Picking a crystal from crystals of space group P-4m2 that contain selenium to match a set Grüneisen parameter

Here I look among 15 crystals of space group P-4m2 that contain selenium for one with a Grüneisen parameter of 0.43 within 0.02, calculating each candidate in turn with PET-OMAD-S in UPET 0.3.1. The table below shows the shear modulus for every candidate, taken from earlier calculations.

```
candidate   shear modulus (GPa)
ZnCd2HgSe4                   17
ZnHgSe2                      21
Zn4Te3Se                     24
Zn2SeS                       31
Zn2SeO                       29
Mg2TeSe                      11
Zn4Se3S                      30
MgZnSe2                      19
Be2TeSe                      42
Cd2SeS                       15
Zn2TeSe                      25
Be2SeS                       57
Cd4Te3Se                     14
Cd4Se3S                      15
ZnBeSe2                      38
```

In earlier results for crystals of space group P-4m2 that contain selenium, the Grüneisen parameter is mostly larger when the shear modulus is higher. This tells me which candidate to try. First I calculate Zn2TeSe: 0.82. Too high. I move to a lower shear modulus and choose Mg2TeSe (11 GPa), which gives 0.15. I draw a straight line through the last two results. It meets the target at a shear modulus near 17 GPa, so I take ZnCd2HgSe4, with 17 GPa, and get 0.42. That matches the target of 0.43 within the tolerance, so I stop here.